**Search for a specified minimum direct gap among crystals that contain caesium**

Among 14 crystals that contain caesium, a crystal with a minimum direct gap of 5.1 eV within 0.2 eV is sought. The minimum direct gap is obtained for one candidate after another from r2SCAN calculations in the unnamed plane-wave code. All crystal structures had been relaxed with PBE before the present calculations were made.

The mean atomic mass of each candidate is already known and is listed below.

| candidate | mean atomic mass (u) |
|---|---|
| CsCaLiF4 (P4/mmm) | 37 |
| Cs2LaYZn2Te6 (C2/m) | 116 |
| Cs2SnI6 (Fm-3m) | 127 |
| Cs4TaBiCl12 (R-3m) | 75 |
| Cs5LiS6 (Amm2) | 72 |
| CsLiZnF4 (P4/mmm) | 40 |
| CsLiCdF4 (P4/mmm) | 47 |
| Cs3La3Si2I4 (Cc) | 115 |
| CsGaBrF2 (Imm2) | 64 |
| Cs4NbBiCl12 (R-3m) | 70 |
| CsK5S6 (Amm2) | 43 |
| CsBi (P2_1/c) | 171 |
| Cs2SnI3Br3 (Fmm2) | 112 |
| CsInBrF2 (Imm2) | 73 |

The selection relies on a trend seen in earlier results for crystals that contain caesium: those with a higher mean atomic mass mostly have a smaller minimum direct gap.

The search begins with CsBi. Its minimum direct gap is calculated as 0.5 eV.

To raise the result, the next crystal has a lower mean atomic mass: Cs4NbBiCl12, at 70 u. Its calculation gives 0.8 eV.

With the result too low, a candidate with a lower mean atomic mass is selected, namely CsCaLiF4 at 37 u. It yields 5.1 eV.

The crystal sought has thus been found after three runs.